A wanted formation energy among crystals that contain silicon

Which of 11 crystals that contain silicon has a formation energy of -0.373 eV/atom, within 0.050 eV/atom? Candidates are calculated one by one with PET-OMat-S+D3(BJ) in UPET. The volume per atom of every candidate is known from earlier calculations and listed below.

```
candidate      structure  volume per atom (Å³)
SiSn               P-6m2                  27.0
ZnCdCu4Si2Se8         Pm                  21.5
SiGe5N8              I-4                  11.1
Mg2SiSnN4             Pc                  12.2
Hf3Si3N8            R-3m                  10.7
SiGeSn4C4            I-4                  16.5
Si3N4              Fd-3m                   8.3
SiSe2             rutile                  21.0
Hf3Si3N8             P-6                  13.4
HfSiC2             P-4m2                  13.0
Si2CN4              Aea2                  13.2
```

Earlier results for crystals that contain silicon show that a larger volume per atom mostly goes with a higher formation energy. This guides the choice.

Starting with HfSiC2 gives -0.026 eV/atom. To bring the value down, the next candidate has a smaller volume per atom: SiGe5N8 (11.1 Å³). It returns -0.336 eV/atom. Done in two runs: this crystal is the one that was looked for.